Screening films that contain gallium for a target band gap

This section searches 11 films that contain gallium for one with a band gap of 0.45 eV, within 0.05 eV, calculating one candidate at a time with PBE in CP2K.

Listed below is the mean nearest-neighbour distance for each candidate, as found in earlier calculations.

```
candidate         crystal structure                     film  mean nearest-neighbour distance (Å)
LaGaGe(11-20)                     –   8 Å, Ge at the surface                                 2.76
Al7Ga2Pt6(10-10)                  –  11 Å, Ga at the surface                                 2.49
Sc2GaN3(010)                   Immm                    4.5 Å                                 2.14
LaGa2Bi3(001)                     –  10 Å, Ga at the surface                                 3.17
GaIn2N3(110)                      –  11 Å, Ga at the surface                                 2.06
Ga2Au(111)                        –   7 Å, Ga at the surface                                 2.67
GaBSb2(11-20)                   R3m                    4.1 Å                                 2.33
Ti2Al3Ga(001)                     –  12 Å, Ga at the surface                                 2.72
Ga2AsP(11-20)                   R3m                    5.9 Å                                 2.40
Ga2O3(0001)                    R-3c                    6.7 Å                                 1.89
GaInAsP(11-20)                 P3m1                    6.1 Å                                 2.47
```

Since earlier results for films that contain gallium show a smaller band gap mostly where the mean nearest-neighbour distance is larger, the candidates are chosen with this in mind.

First comes Ti2Al3Ga(001), whose band gap comes out as 0.00 eV. The next candidate, Al7Ga2Pt6(10-10), has a smaller mean nearest-neighbour distance (2.49 Å), as the last result was too low. It gives 0.00 eV. Too low. Moving to a smaller mean nearest-neighbour distance, the next choice is GaBSb2(11-20) (2.33 Å), which yields 0.94 eV. From a linear estimate through the last two results, the target lies near a mean nearest-neighbour distance of 2.41 Å. The closest remaining candidate is Ga2AsP(11-20), at 2.40 Å, which gives 0.45 eV. This is the crystal that was looked for, and the search ends here.